Aim of this series: pick out, from 11 crystals of two elements, a crystal with a band gap of 7.7 eV within 0.2 eV, calculating one candidate at a time with HSE03 in the unnamed code. The crystal structures had been relaxed with PBEsol before these calculations. Listed below is the mean atomic mass of each candidate, known in advance.

| candidate | structure | mean atomic mass (u) |
|---|---|---|
| Ga2O3 | R-3c | 37 |
| GeO2 | P6_222 | 35 |
| GeO2 | rutile | 35 |
| PdSe2 | Pa-3 | 88 |
| ZrO2 | P2_1/c | 41 |
| CuO | wurtzite | 40 |
| HfO2 | P4_2/nmc | 70 |
| Si3Ge | P-4m2 | 39 |
| Au3Sb | Pmmn | 178 |
| Al2O3 | R-3c | 20 |
| InAu3 | Pmmn | 176 |

Earlier results for crystals of two elements showed that those with a higher mean atomic mass mostly had a smaller band gap. This guided the choice of candidates.

Started with Au3Sb, which gave 0.0 eV. Too low, so a crystal with a lower mean atomic mass was taken next: Al2O3 (mean atomic mass 20 u). It gave 7.7 eV. That matched the target of 7.7 eV within the tolerance, and the search among crystals stopped here.